**Si2Ge2SnC (Cm): finding the biaxial strain in the (001) plane that gives a chosen density**

At what biaxial strain in the (001) plane does the density of Si2Ge2SnC (Cm) reach 4.774 g/cm³, within 0.010 g/cm³? Calculations with r2SCAN in GPAW answer this question. The settings open to calculation are -1.2, 0, +1.2 and +2.4 %.

We begin at +2.4 %. The result is 4.697 g/cm³.

The value so far is too low. It is known that stretching a crystal usually lowers its density. The next setting is therefore 0 %, on the side this points to. It gives 4.857 g/cm³.

A linear estimate from the last two runs puts the target near +1.2 %. We run at +1.2 %, the closest available setting, and obtain 4.777 g/cm³.

The tolerance is satisfied. The search therefore ends.